Task: find the strain along [1-100] under uniaxial stress that gave W2Se3S (P3m1) a volume per atom of 18.317 Å³, to within 0.010 Å³. The calculations were done with GFN1-xTB in tblite. Only -1, -0.5, 0, +0.5 and +1 % were open to calculation, so the answer had to be chosen from among these values.

Starting at +0.5 %, we found 18.389 Å³.

The result so far was too high. Since stretching a crystal usually gives it more volume, the next run used -0.5 %, which gave 18.256 Å³.

The linear estimate from the last two runs was about -0.04 %. The closest setting available was 0 %, and it gave 18.322 Å³.

With the result inside the tolerance around the target of 18.317 Å³, the search finished after three runs.